This search seeks the biaxial strain in the (001) plane for which the volume per atom of SiO2 (P1) equals 18.92 Å³ within 0.03 Å³. All runs are PBEsol calculations in VASP. Only the settings -0.75, 0, +0.75 and +1.5 % are available for calculation.

Run 1 is at +0.75 % and gives 19.17 Å³.

The search has so far given a value that is too high. We used the fact that stretching a crystal usually gives it more volume to choose the next setting. That setting is −0.75 %. The result is 18.68 Å³.

A linear estimate from the last two runs places the target near −0.02 %. The run at 0 %, the nearest available setting, gives 18.92 Å³.

The target is met within the tolerance. The search ends with this run.